The aim is to find, among 13 crystals that contain mercury, a crystal with a minimum direct gap of 2.2 eV within 0.1 eV. Candidates are calculated one after another with HSE06 in VASP. The structures used here come from an earlier relaxation with r2SCAN. Each candidate is listed here with its mean atomic mass, which needs no new calculation.

```
candidate,structure,mean atomic mass (u)
Sc2Hg3Sb4,P-43m,131
CdHgSeS,Pmm2,106
HgS,P4_2/mnm,116
CdHg2Te2Se,P3m1,141
Hg4PbTe4Se,R3m,160
Cd2HgTe2Se,P3m1,127
AlHgSbS,R3m,95
ZnCd2Hg3Te6,P3m1,138
Ba2HgH6,I4/mmm,53
Hg3SeS2,Cm,124
HgPbSeS,Pmm2,130
Mg3Hg2S5,I-4m2,63
CdCu4HgSn2Te8,Amm2,114
```

Earlier results for crystals that contain mercury show that those with a higher mean atomic mass mostly have a smaller minimum direct gap. This guides the choice of candidates.

We start with HgS, which gives 0.5 eV. To bring the value up, the search moves to a lower mean atomic mass. With 53 u, Ba2HgH6 is chosen, and it gives 2.1 eV. The result is close enough to 2.2 eV, so this crystal is the one the search was looking for.